## Search over biaxial strain in the (10-10) plane for a set minimum direct gap of BN (wurtzite)

The question is which biaxial strain in the (10-10) plane brings the minimum direct gap of BN (wurtzite) to 7.973 eV, within 0.010 eV. Calculations with PBEsol in VASP answer it. Runs are possible only at -0.8, 0, +0.8 and +1.6 %.

First setting: 0 %. Result: 8.199 eV.
The result lies above the target. With one point, the trend is unknown. The next run, at +0.8 %, gives 8.133 eV.
The value improved but still misses the target. The search moves on to +1.6 % and gets 7.974 eV.
The result lies within the tolerance. No further runs are needed.